The question here is which strain along [0001] under uniaxial stress gives GaAlAs2 (R3m) a mean nearest-neighbour distance of 2.4932 Å, within 0.0005 Å. We calculate the mean nearest-neighbour distance with PBE, using VASP. We can only run the calculations at 0, +1.2, +2.4 and +3.6 %.

The first run, at 0 %, gives 2.4837 Å. So far the result is too low. We know that stretching a crystal usually moves its atoms apart. This points to +1.2 %, which yields 2.4880 Å. A straight line through the last two runs reaches the target at about +2.7 %. The nearest available setting is +2.4 %, which gives 2.4907 Å. The last two runs suggest, by a straight line, that the target lies at about +3.5 %. We therefore run at +3.6 %, the closest available choice, and get 2.4935 Å. The result falls within the tolerance, so no further run is needed.